Of 10 films that contain titanium, the aim was to identify one with a density of states near the Fermi level of 1.061 states/eV per atom, to within 0.030 states/eV per atom. The density of states near the Fermi level was obtained with PBE in GPAW, candidate by candidate. For each candidate, the mean nearest-neighbour distance from earlier calculations is collected in the table below.

```
candidate        crystal structure                     film  mean nearest-neighbour distance (Å)
HfTi4N5(001)                  Immm                   22.9 Å                                 2.10
TiN(110)                 rock salt                    4.5 Å                                 2.06
TiPtSi2(010)                     –   9 Å, Si at the surface                                 2.43
Ti2Nb(111)                       –  14 Å, Nb at the surface                                 2.88
TiNbSi4(110)                  F222                    8.4 Å                                 2.51
Ti3AlGaSn(001)                   –  14 Å, Sn at the surface                                 2.77
TiZn2Cu(110)                     –   8 Å, Ti at the surface                                 2.66
TiVO4(100)                    Cmmm                    9.8 Å                                 1.87
Ti2SiC(100)                 Pmn2_1                    8.9 Å                                 2.12
Ti3Al10Ru2(100)                  –  11 Å, Ru at the surface                                 2.59
```

In selecting candidates, I relied on the trend found earlier for films that contain titanium: those with a larger mean nearest-neighbour distance mostly showed a higher density of states near the Fermi level. The search began with TiVO4(100), which gave 0.336 states/eV per atom. This was too low, so a crystal with a larger mean nearest-neighbour distance was tried next: TiPtSi2(010), with a mean nearest-neighbour distance of 2.43 Å. It gave 0.575 states/eV per atom. The result was too low. A candidate with a larger mean nearest-neighbour distance was therefore chosen, Ti2Nb(111) at 2.88 Å, and it gave 1.680 states/eV per atom. A straight line through the last two results gave about 2.63 Å for the mean nearest-neighbour distance at the target. The candidate left closest to this was TiZn2Cu(110), at 2.66 Å, and it gave 1.073 states/eV per atom. It was thus the crystal the search had aimed at, and no further candidates were examined.